We look for a crystal among 12 films that contain aluminium whose electron affinity is 2.333 eV, to within 0.100 eV. Candidates are calculated one by one with WC in GPAW 26.7.0. The structures used here are not relaxed with the same method. They were relaxed earlier with r2SCAN.

The table below lists the band gap of each candidate, taken from earlier calculations.

```
candidate	crystal structure	film	band gap (eV)
Li5AlO4(010)	Pmmn	6.4 Å	3.2
AlInAsP(100)	Pmn2_1	6.1 Å	0.7
Al2SiGeO7(010)	Cm	11.8 Å	3.0
AlBN2(11-20)	P3m1	8.6 Å	2.8
Al4InSb4P(100)	I-4	19.2 Å	0.7
Al3InN4(010)	Cm	8.0 Å	1.6
Al4CO4(010)	Cmc2_1	8.6 Å	0.6
Al3AsPN(11-20)	P3m1	3.7 Å	1.7
InAlSb2(11-20)	P3m1	6.7 Å	0.6
GaAlN2(100)	Pca2_1	13.6 Å	2.2
Al2InSb3(100)	I-4m2	11.1 Å	0.5
AlGaSbAs(11-20)	R3m	8.3 Å	0.8
```

Among films that contain aluminium, a larger band gap has mostly gone with a smaller electron affinity in earlier results. We use this to pick the next candidate.

The search begins with Al3AsPN(11-20), and the result is 3.877 eV. Since the result exceeds the target, the next choice is Li5AlO4(010), whose band gap of 3.2 eV is larger. It yields 1.550 eV. Drawing a straight line through the last two results, we expect the target near a band gap of 2.7 eV. AlBN2(11-20), with 2.8 eV, is the nearest remaining candidate and gives 2.342 eV. This is the crystal we were looking for, and the search ends here.